This entry seeks the biaxial strain in the (10-10) plane at which MoSiC2 (P3m1) has a volume per atom of 12.11 Å³. A deviation of 0.02 Å³ is accepted. The runs use r2SCAN in the unnamed plane-wave code. Each run must use one of the settings 0, +1, +2 and +3 %.

Run one is at 0 %. It gives 11.62 Å³. It is known that stretching a crystal usually gives it more volume. The value reached so far is too low. The next run therefore uses +2 %. Its result is 11.93 Å³. Drawing a straight line through the last two results gives about +3.2 %. The closest setting available is +3 %. It yields 12.10 Å³. This is close enough to the target. No further runs are needed.